This study addressed the strain along [010] under uniaxial stress required for a mean nearest-neighbour distance of 2.0215 Å in BaTi2PbO6 (Amm2), within 0.0005 Å. The mean nearest-neighbour distance was calculated with PET-OMAD-S using UPET 0.3.1. Only the settings 0, +0.8, +1.6 and +2.4 % were available for the calculations.

The starting point was +1.6 %, with a result of 2.0150 Å. As the value lay below the target and its dependence on the setting was not yet known, a second point at +0.8 % was calculated. It gave 2.0183 Å.

Drawing a straight line through the last two points gave an estimate of about +0.02 %. The nearest available setting was 0 %, which gave 2.0215 Å. The target of 2.0215 Å was thus met within the tolerance, and no further runs were made.